For Ba2SrTi3O9 (Pmm2), we look for the strain along [010] under uniaxial stress that gives a minimum direct gap of 2.38 eV within 0.01 eV. The minimum direct gap is calculated with PBE, using the unnamed plane-wave code. For this question, the set of allowed settings is fixed: -1, 0, +1 and +2 %.

At 0 %, the first run gives 2.42 eV.

This is too high. One run does not show which direction to go, so a second run is made at +1 %. It gives 2.38 eV. No further runs are needed, because this value is within the tolerance. In total, the search took two runs.